Goal: among 8 crystals of space group P-4m2, find one whose formation energy is −2.422 eV/atom within 0.100 eV/atom. Method: r2SCAN calculations in GPAW, one candidate after another. The mean atomic mass is known for all candidates and is given below.

```
candidate	mean atomic mass (u)
Mg3CdO4	31.17
ZnBeS2	34.63
In3AgAs2Te2	107.17
AlInP2	50.94
LaNbO4	49.30
ZrTi3O8	30.23
ZrTi3S8	40.94
ZrTi3Se8	72.22
```

Earlier results for crystals of space group P-4m2 show that those with a higher mean atomic mass mostly have a higher formation energy. This rule guides the choice of the next candidate. Candidate 1 is ZnBeS2, with a calculated formation energy of −1.095 eV/atom. The result is above the target. The next choice is a crystal with a lower mean atomic mass: ZrTi3O8, at 30.23 u. It gives −3.391 eV/atom. This is too low, so the next candidate should have a higher mean atomic mass. We take Mg3CdO4, whose mean atomic mass is 31.17 u. It gives −2.391 eV/atom. This result is within the tolerance, so this is the crystal being sought.